### The lattice parameter b of SnSb2Te4 (C2/m) as a function of share of Te replaced by Se

For SnSb2Te4 (C2/m), which share of Te replaced by Se brings the lattice parameter b to 4.2320 Å, give or take 0.0200 Å? We find out by running rev-vdW-DF2 in VASP. Keep in mind that the runs are limited to 0, 8.3, 41.7 and 75 %.

Our first calculation is at 75 %, and it gives 4.1804 Å. We started at the edge of the range and landed too low. From here the search can only go one way, so we try 8.3 %. This gives 4.3508 Å. Drawing a straight line through the last two results, we expect the target at about 54.8 %. At 41.7 %, the nearest setting we can use, the result is 4.2684 Å. The results for the neighbouring settings 41.7 % and 75 % bracket 4.2320 Å, but both fall outside the tolerance. The nearest is 41.7 %, at 4.2684 Å. If we interpolate in a straight line, the target sits at about 55.5 %.